Calculations with LDA in SIESTA, made for one candidate at a time, are used to identify which of 9 crystals of space group C2/m has a band gap of 0.6 eV, within 0.1 eV. For the relaxation of the structures, which was done first, PBE+D3(BJ) was used. The table below gives the mean atomic mass of each candidate, which is available in advance.

| candidate | mean atomic mass (u) |
|---|---|
| In4Te3S3 | 93.83 |
| HfPtS4 | 83.64 |
| Hf4TiS10 | 72.16 |
| ZrPtS4 | 69.09 |
| HfTeS | 112.72 |
| MgZnCl4 | 38.58 |
| PtWS4 | 84.53 |
| InSb2Se4Br | 94.27 |
| NbS2Cl2 | 45.59 |

Among crystals of space group C2/m, a higher mean atomic mass has mostly gone with a smaller band gap in earlier results. The choice of candidate follows this.

1. The search starts with NbS2Cl2, whose band gap is found to be 1.2 eV.
2. A higher mean atomic mass is needed after this high result, and ZrPtS4, at 69.09 u, is calculated next, giving 0.6 eV.

In total two runs were needed to find the crystal that was looked for.